# Choosing the biaxial strain in the (110) plane at which BaLiTeF (P4/nmm) attains a required mean nearest-neighbour distance

This section looks for the biaxial strain in the (110) plane at which the mean nearest-neighbour distance of BaLiTeF (P4/nmm) comes to 2.7243 Å (to within 0.0010 Å). The calculations use r2SCAN in VASP 6.6.1. A run may be requested at -2.4, -1.6, -0.8 and 0 %, but not at any other setting.

The first run, at 0 %, gives 2.7324 Å.

The current value is too high. It is known that stretching a crystal usually moves its atoms apart, so the appropriate next step is -1.6 %, for which the value is 2.7179 Å.

From the last two runs, a linear estimate places the target near -0.89 %. The run at -0.8 %, the nearest available, yields 2.7250 Å.

That is close enough to the target to count, and the search ends here.